Identification of a crystal with a given volume per atom among crystals that contain boron

It was to be determined which of 9 crystals that contain boron has a volume per atom of 9.19 Å³ within 0.30 Å³. Candidates were calculated one after the other using MACE at the MACE-MPA-0 level.

The mean atomic mass, already known for each candidate, is listed in the following table.

| candidate | mean atomic mass (u) |
|---|---|
| B3SbAsP (P3m1) | 43 |
| AlB3P4 (P-43m) | 23 |
| AlBN2 (P3m1) | 16 |
| Ti3AlB (Pm-3m) | 36 |
| SiB4 (R-3m) | 14 |
| MgSnB2O6 (R-3) | 26 |
| WMoB4 (P-6m2) | 54 |
| Ni3PdB2 (Pm) | 51 |
| ScB4N5 (R3m) | 16 |

Earlier results for crystals that contain boron show that those with a higher mean atomic mass mostly have a larger volume per atom. This is used to guide the choice of candidates. A first calculation for Ni3PdB2 gave 10.28 Å³. Since the last result was too high, a candidate with a lower mean atomic mass was taken. For B3SbAsP (43 u), 14.66 Å³ was obtained. For B3SbAsP, the deviation from the target increased, in contradiction to the rule of thumb. Factors other than the mean atomic mass must contribute, and further candidates were considered. A result above the target was obtained, so SiB4 was selected, having a lower mean atomic mass of 14 u. The calculation gave 9.16 Å³. This crystal is therefore the one that was sought, and the search is ended.